Search over biaxial strain in the (11-20) plane for a target volume per atom in AgInTe2 (R3m)

For AgInTe2 (R3m), we vary the biaxial strain in the (11-20) plane until the volume per atom matches 26.741 Å³ within 0.020 Å³. All runs use AM05 in SIESTA 5.4.2. The available settings are limited to -2.4, -1.6, -0.8 and 0 %.

Our starting point is 0 %, with a result of 27.236 Å³. So far the result is too high. From physics, stretching a crystal usually gives it more volume. This points to −1.6 %, and the run gives 26.930 Å³. A straight line through the last two runs reaches the target at about −2.59 %. The nearest available setting is −2.4 %, which gives 26.754 Å³. The result meets the target of 26.741 Å³ within the tolerance, so the search stops after three runs.

The next table records the complete sequence of runs described in this section, in the order in which we made them.

| strain (%) | volume per atom (Å³) |
|---|---|
| 0 | 27.236 |
| −1.6 | 26.930 |
| −2.4 | 26.754 |